We searched 11 crystals of three elements for one with a band gap of 4.29 eV (within 0.20 eV). Candidates were calculated one after another with HSE06 in VASP. The crystal structures had been relaxed with PBEsol before these calculations.

The candidates and their already known mean atomic masses were as follows.

| candidate | structure | mean atomic mass (u) |
|---|---|---|
| SrClF | P6_3/mmc | 47.36 |
| In2PN | P-4m2 | 68.66 |
| Zr3HfSe8 | P1 | 90.33 |
| Ga2InN3 | P-3m1 | 49.38 |
| ZrTiO4 | C2/m | 33.85 |
| Mg3FeF8 | Cmmm | 23.40 |
| Li3BiSe4 | Cmmm | 68.21 |
| Mg2SnS3 | Immm | 43.92 |
| FeNiPd2 | P2/m | 81.84 |
| Pb3TeSe2 | P-3m1 | 151.19 |
| Cs3GaCl6 | Fm-3m | 68.12 |

Earlier results for crystals of three elements showed that those with a higher mean atomic mass mostly have a smaller band gap. This guided the choice of candidates.

1. The first candidate was Zr3HfSe8, and its band gap came out as 0.92 eV.
2. Too low. The next candidate, Mg2SnS3, had a lower mean atomic mass of 43.92 u and came out at 1.42 eV.
3. This was too low, so a crystal with a lower mean atomic mass came next: Mg3FeF8, whose mean atomic mass is 23.40 u. It gave 4.40 eV.

This was the crystal we were looking for, so the search ended after three runs.